Aim: find the share of Ge replaced by Sn at which Ge (diamond) has a maximum zone-centre vibration frequency of 182.0 cm⁻¹, within 5.0 cm⁻¹, using PBEsol in VASP 6.6.1. Settings are limited to 0, 37.5, 50, 87.5 and 100 %.

The search starts at 0 %, which gives 285.6 cm⁻¹. Because the first run already sits at the end of the available range and its result is too high, the search continues on the one remaining side with 50 %, which yields 227.4 cm⁻¹. Drawing a straight line through the last two results puts the target near 89 %. The closest available setting is 87.5 %, which gives 201.9 cm⁻¹. The last step went the right way but not far enough, so the next run goes further, to 100 %: 182.9 cm⁻¹. With this result inside the tolerance, the search is complete.

For reference, here are all runs described above, in the order they were made:

| share replaced (%) | max. vibration at Γ (cm⁻¹) |
|---|---|
| 0 | 285.6 |
| 50 | 227.4 |
| 87.5 | 201.9 |
| 100 | 182.9 |